# Selecting a crystal from crystals of space group Pnma by its formation energy

The target is a formation energy of 1.116 eV/atom, within 0.100 eV/atom, and the candidates are 12 crystals of space group Pnma. Calculations with r2SCAN+D3(BJ) in VASP 6.6.1 are run for one candidate after another.

Previous calculations have determined the volume per atom of each candidate. These values are collected in the table below.

```
candidate  volume per atom (Å³)
HgSe                     27.390
Sb2Te3                   33.516
Te2C                     34.813
MgGeO3                    9.083
In2SeS                   28.198
ScHO2                     9.792
HgO                      16.221
BiSeCl                   27.947
As2Se3                   24.690
BiSCl                    25.747
AsSI                     27.444
Se2C                     29.170
```

Previous results for crystals of space group Pnma point to a common trend, in which candidates with a larger volume per atom mostly have a higher formation energy. This trend is used to pick the next candidate.

1. Starting with HgSe, the calculated formation energy is −0.203 eV/atom.
2. The last result falls short of the target, so Sb2Te3 is calculated next, with a larger volume per atom of 33.516 Å³. It gives −0.099 eV/atom.
3. Because the value is too low, the search turns to Te2C, which has a larger volume per atom (34.813 Å³). The calculation gives 1.116 eV/atom.

This crystal is the one that was looked for, so the search ends here.